# Screening point defects in crystals that contain silicon by substitution energy

Among 11 point defects in crystals that contain silicon, one with a substitution energy of −0.62 eV is sought. The tolerance is 0.10 eV. Candidates are calculated one after the other with SevenNet-l3i5 in SevenNet.

The change in volume per atom of every candidate is known from earlier calculations. It is listed below.

```
candidate	crystal structure	defect	change in volume (%)
ZrSiO4	I4_1/a	As-doped, cell of 24 atoms	7.50
Hf2SiSnO8	I-4m2	Ge-doped, cell of 48 atoms	-1.65
Si7Ge3	Cm	Sb-doped, cell of 30 atoms	1.38
SiGe3	R3m	Sb-doped, cell of 28 atoms	1.59
CaIn2Si2	Cmm2	Ge-doped, cell of 30 atoms	0.00
ThRh2Si2	I4/mmm	Al-doped, cell of 25 atoms	0.84
ScCuSi	P-62m	Hf-doped, cell of 27 atoms	-0.25
SiGeN2O	Cm	Cl-doped, cell of 30 atoms	1.96
CrSi2	I4/mmm	Re-doped, cell of 27 atoms	1.55
Si5Ge2	R3m	As-doped, cell of 42 atoms	0.36
SiPb	wurtzite	Ge-doped, cell of 36 atoms	-1.62
```

Earlier results for point defects in crystals that contain silicon show a trend. Those with a larger change in volume per atom mostly have a higher substitution energy. This guides the choice. The rule applies only to point defects in crystals that contain silicon.

First candidate: Sb-doped SiGe3. The calculation gives 0.52 eV. That is too high. The next candidate has a smaller change in volume per atom. It is As-doped Si5Ge2, with a change in volume per atom of 0.36 %. It gives 0.40 eV. The result is above the target. So a crystal with a smaller change in volume per atom comes next: Hf-doped ScCuSi, at −0.25 %. It yields 0.17 eV. Too high. The next pick is Ge-doped SiPb, whose change in volume per atom is smaller, at −1.62 %. The result is −0.65 eV. This crystal is the one sought. The search ends.